Here the target is a change in volume per atom of −4.4 % for YB6 (Pm-3m), within 0.2 %, and the quantity we vary is the pressure. Calculations are done with PET-OMAD-S in UPET. Keep in mind that calculations are available only at 2.5, 5, 7.5 and 10 GPa, so the answer has to be one of these settings.

The calculation at 10 GPa comes out at −5.5 %.
A value that is too low at an extreme setting leaves only one direction open. Accordingly, 5 GPa was examined next, and it gave −3.1 %.
A straight line through the last two runs reaches the target at about 7.7 GPa. The nearest available setting is 7.5 GPa, which gives −4.4 %.
This is within the tolerance, so the search stops here.